The band gap of InSe (P6_3/mmc) should come to 0.692 eV, within 0.040 eV. I searched for the biaxial strain in the (0001) plane that does this, using LDA (VWN) in FLEUR. Before these runs, the structures were relaxed with a different method, PBE+D3(BJ). We can only run it at -4.5, -3, -1.5 and 0 %.

At 0 %, the result was 0.148 eV.

The first run used a setting at one end of the range, and its value was too low. So only settings on one side are left. Next I tried −3 %. It gives 0.665 eV.

This lies within the tolerance of the target. The search took two runs.